# Which biaxial strain in the (010) plane gives Sn5TeSe2S2 (Imm2) the right volume per atom

Here we're looking for the biaxial strain in the (010) plane that gives Sn5TeSe2S2 (Imm2) a volume per atom of 26.5 Å³, within 0.1 Å³. The calculations are done with PBEsol in VASP. Keep in mind that the choices are -1.5, -0.75, 0, +0.75 and +1.5 %. We can't do a run at any other setting.

Our first run is at 0 %, and it comes out at 26.2 Å³. We know that stretching a crystal usually gives it more volume. With the current value too low, the sensible next step is +1.5 %, and that gives 27.0 Å³. If you draw a straight line through the last two points, it reaches the target near +0.56 %. So we go to +0.75 %, the closest available, and get 26.6 Å³. That's within the tolerance of the target, so we can stop here.